Search over strain along [010] under uniaxial stress for a target volume per atom in TaNO (C2/m)

Using PBEsol in VASP 6.6.1, we searched for the strain along [010] under uniaxial stress that brings the volume per atom of TaNO (C2/m) to 13.344 Å³, with a tolerance of 0.004 Å³. Our runs are restricted to -1.5, -1, -0.5 and 0 %, which means any answer must come from among these points.

The first run, at 0 %, gave 13.426 Å³. Since stretching a crystal usually gives it more volume, and the value found so far was too high, the search shifted to -0.5 %, where the result was 13.399 Å³. Following a straight line through the previous two results, we expected to meet the target at about -1.52 %. The closest available setting, -1.5 %, gave 13.346 Å³. Since this is within the tolerance, the search was complete.